Which of 11 crystals that contain indium has a minimum direct gap of 2.8 eV within 0.1 eV? The minimum direct gap is calculated with PBE in SIESTA, one candidate at a time. The structures had been relaxed with PBEsol before these calculations. The mean atomic mass of each candidate is already known:

```
candidate	mean atomic mass (u)
GaIn3P4 (Cm)	67
InAlN2 (Pmc2_1)	42
Ga2InP3 (Imm2)	58
Sc5InN6 (C2/m)	35
RbInH8N4 (P4/n)	19
AlInP2 (F-43m)	51
ScInN2 (Cm)	47
In5As2P3 (R3m)	82
CsKInAgCl6 (P4/nmm)	61
YAlInN3 (Imm2)	45
YScInN3 (P3m1)	48
```

Earlier results for crystals that contain indium show that those with a higher mean atomic mass mostly have a smaller minimum direct gap, which guides the choice. We start with YAlInN3, whose minimum direct gap comes out as 1.4 eV. Too low. The next candidate has a lower mean atomic mass: RbInH8N4, at 19 u, gives 2.8 eV. RbInH8N4 meets the target with 2.8 eV, after two runs.